Finding the strain along [010] under uniaxial stress that gives MgMnF4 (Cmmm) the volume per atom we want

At which strain along [010] under uniaxial stress does MgMnF4 (Cmmm) reach a volume per atom of 12.804 Å³, within 0.020 Å³? I worked this out with PET-OMat-S calculations in UPET. The setup allows runs at 0, +1, +2 and +3 %, but not at any other setting.

I started at 0 %, which gave 12.580 Å³. With the current value too low, and given that stretching a crystal usually gives it more volume, the sensible next step was +2 %. It produced 12.760 Å³. The step was in the right direction but too short, so the next run was at +3 %, giving 12.855 Å³. Neither of the adjacent settings +2 % and +3 % gets within the tolerance, although 12.804 Å³ lies between what they give. The best of them is +2 %, with 12.760 Å³. By linear interpolation the target would be reached at about +2.5 %, which is not one of the available settings.